I look for the share of O replaced by S that gives Li2SnO3 (Cmc2_1) a mean nearest-neighbour distance of 1.997 Å, within 0.020 Å. Method: PBEsol, run in VASP 6.6.1. Runs are possible at 0, 16.7, 66.7, 83.3 and 100 % only.

I start at 100 %. It gives 2.385 Å. I started at one end of the available settings and the value was too high. Every remaining setting lies on one side. With 83.3 % the value is 2.254 Å. A linear estimate gives about 51 %. I take 66.7 %, the nearest setting, and get 2.109 Å. Still short of the target. I move further, to 16.7 %: 1.988 Å. That is within the tolerance, so I stop here. If interpolated between runs, 1.997 Å falls at about 20.4 %.